Adjustment of biaxial strain in the (11-20) plane to reach a chosen mean nearest-neighbour distance for GaInN2 (P3m1)

This section determines the biaxial strain in the (11-20) plane at which the mean nearest-neighbour distance of GaInN2 (P3m1) reaches 1.9949 Å, within 0.0030 Å. The answer is obtained from PBE calculations in VASP. The available runs are restricted to the settings -3, -1.5, 0, +1.5 and +3 %.

At 0 %, the first run yields 2.0174 Å. It is known that stretching a crystal usually moves its atoms apart. With the present value too high, the appropriate next setting is -1.5 %, and it gives 2.0010 Å. The last change went the right way but fell short, so the next run is made further on, at -3 %. It gives 1.9868 Å. The results for -3 % and -1.5 % enclose the target of 1.9949 Å, but both miss it by more than the tolerance, and no other setting lies between them. The best available result is 2.0010 Å, for -1.5 %. A linear estimate puts the target at about -2.1 %.